To find an effective hole mass of 0.602 mₑ within 0.100 mₑ among 10 crystals of space group I-4m2, candidates are calculated one at a time with mBJ in VASP 6.6.1. The structures had been relaxed with PBEsol before these calculations. The band gap of each candidate, known from earlier calculations, is listed below.

```
candidate  band gap (eV)
YTaSi2O8           4.821
SnSiO4             3.892
ZrSi2SnO8          4.494
ZnCd2Se3           2.117
ScNbGe2O8          4.099
MgHg4S5            1.154
Sc2AsPO8           5.300
Al2InAsP2          2.263
Al2BAsP2           1.391
Zn4CdS5            3.369
```

Earlier results for crystals of space group I-4m2 show that those with a larger band gap mostly have a larger effective hole mass, which guides the choice.

The first candidate, ZnCd2Se3, gives 0.407 mₑ. This is too low, so a crystal with a larger band gap follows: Al2InAsP2 (2.263 eV), which gives 0.332 mₑ. Al2InAsP2 moved away from the target despite the rule of thumb, showing that the band gap does not decide alone. The search continues. Being too low, the result calls for a larger band gap. Zn4CdS5, with 3.369 eV, gives 0.566 mₑ. This result is within tolerance of the target, so this is the crystal sought.